The aim of this search is to find the biaxial strain in its plane at which the band gap of BiSbTeSe2 (single layer) reaches 0.837 eV, within 0.007 eV. Each run is a PBEsol calculation in FLEUR. No run can be made at settings other than 0, +0.75, +1.5 and +2.25 %.

The starting point is +2.25 %, and the result there is 0.688 eV.

The first run used the setting at one end of the available range, and its result was too low. Only settings on one side of it remain, so the next run uses +0.75 %, which gives 0.785 eV.

A linear estimate from the last two results places the target near -0.05 %. The next run is therefore at 0 %, the closest setting available, and it gives 0.836 eV.

The search is complete after three runs, because this value is within the tolerance.

The table below lists every run described above, in the order in which it was made.

```
strain (%)  band gap (eV)
2.25                0.688
0.75                0.785
0                   0.836
```